## Which strain along [0001] under uniaxial stress gives TaAl10Cu (R-3) the uniaxial stress I wanted

The question is at which strain along [0001] under uniaxial stress the uniaxial stress of TaAl10Cu (R-3) reaches 1.89 GPa, within 0.30 GPa. I answered it with PET-OMat-S calculations in UPET. Runs are only possible at -2, -1, +1 and +2 %, so I'll stick to those.

At -2 % the first calculation gives -2.96 GPa. The current value is too low. I went to -1 % because more stretching needs more tensile stress, and that run returned -1.47 GPa. The straight line through the last two results hits the target around +1.3 %. The closest setting is +1 %, and that gives 1.26 GPa. Right direction, not far enough. Going on to +2 % gives 2.56 GPa. Neither +1 % nor +2 % is within the tolerance, although 1.89 GPa lies between their results and there is no setting in between. +1 % is the closest, giving 1.26 GPa. Linear interpolation gives about +1.5 % for the target.